**Looking among crystals that contain oxygen for one with a given mean nearest-neighbour distance**

The question is which of 11 crystals that contain oxygen has a mean nearest-neighbour distance of 1.79 Å, within 0.01 Å. The mean nearest-neighbour distance is calculated with LDA+U in GPAW, one candidate at a time. The table lists the known mean atomic mass for each candidate.

| candidate | structure | mean atomic mass (u) |
|---|---|---|
| ZnO | rock salt | 41 |
| Y2VPO8 | I-4m2 | 32 |
| LiNiO2 | P4/mmm | 24 |
| LaTiO3 | cubic perovskite | 47 |
| YVO4 | I4_1/amd | 34 |
| CoO | rock salt | 37 |
| Ba2ZnWO6 | Fm-3m | 62 |
| GaInCu2O4 | P-3m1 | 47 |
| CoO2 | CdI2 type | 30 |
| CuScO2 | P6_3/mmc | 35 |
| ScFeO3 | P4mm | 30 |

Earlier results for crystals that contain oxygen show that those with a higher mean atomic mass mostly have a larger mean nearest-neighbour distance, which helps guide the choice.

The first candidate is Y2VPO8, and its mean nearest-neighbour distance comes out as 1.73 Å. With the last result too low, CoO follows (mean atomic mass 37 u, which is higher), and it gives 2.08 Å. Drawing a straight line through the last two points, the target sits near a mean atomic mass of 33 u. The closest remaining candidate is YVO4 at 34 u, which gives 1.79 Å. Close enough: this is the crystal that was wanted.